Calculations at the PBEsol level in VASP 6.6.1 are used here to find at which strain along [001] under uniaxial stress the uniaxial stress of W3MoO12 (P4) equals 2.916 GPa, within 0.400 GPa. At present, the calculations can be carried out at -2, -1, +1 and +2 % only.

A first run at -2 % comes out at -4.610 GPa. The value so far is too low. Because more stretching needs more tensile stress, the next run uses -1 %, which gives -2.067 GPa.

Following a linear estimate from the last two results, the target lies near +1.0 %, so the next run is at +1 %. It gives 1.526 GPa. Using a straight line through the two latest results gives about +1.8 %, and the run at +2 %, the nearest setting, gives 2.670 GPa. Being within the tolerance, this result concludes the search.